Which of these 12 sheets that contain selenium has an electron affinity of 4.03 eV, within 0.06 eV? I calculated the electron affinity with PBE+D3(BJ) in the unnamed code, one candidate at a time.

For each candidate, the band gap from earlier calculations is as follows.

| candidate | form | band gap (eV) |
|---|---|---|
| HfSn2SeS5 | single layer | 0.58 |
| PtSnSe4 | 3 layers | 0.38 |
| GeAsSe | single layer | 1.90 |
| Ga3Te2Se | single layer | 1.56 |
| MgSbSe3 | 3 layers | 0.93 |
| Hf4Se3S5 | 3 layers | 0.71 |
| HfPt2Se6 | single layer | 0.72 |
| PtSn2Se2S4 | 2 layers | 0.96 |
| HfSeS | single layer | 0.73 |
| GaSe | 4 layers | 1.17 |
| Hf2Se3S | 3 layers | 0.45 |
| Pt3Se4S2 | 2 layers | 0.40 |

Among sheets that contain selenium, a larger band gap has mostly gone with a smaller electron affinity in earlier results, so I let that guide which candidate to try.

I began with HfPt2Se6 and got 4.43 eV. Since the result is above the target, I picked PtSn2Se2S4, with a larger band gap of 0.96 eV. Its result is 5.02 eV. PtSn2Se2S4 broke the rule of thumb, moving away from the target, so band gap is only a rough guide. The search continued. To bring the value down I chose Ga3Te2Se, with a larger band gap (1.56 eV). It gives 3.55 eV. That is too low, so next is a crystal with a smaller band gap: GaSe, with 1.17 eV. It gives 4.05 eV. This crystal fits the target within the tolerance, and I stopped the search after four runs.